I want the strain along [001] under uniaxial stress at which MgGeO3 (Pnma) has a minimum direct gap of 3.19 eV, to within 0.02 eV. To find it, I run PBEsol calculations in GPAW 26.7.0. For the calculations, I am limited to -3, -1.5, 0, +1.5 and +3 %.

A first run at 0 % yields 3.08 eV.

The result falls short of the target. I do not yet know the direction, so I try -1.5 % next, giving 3.18 eV. The result lies within the tolerance, and I end the search.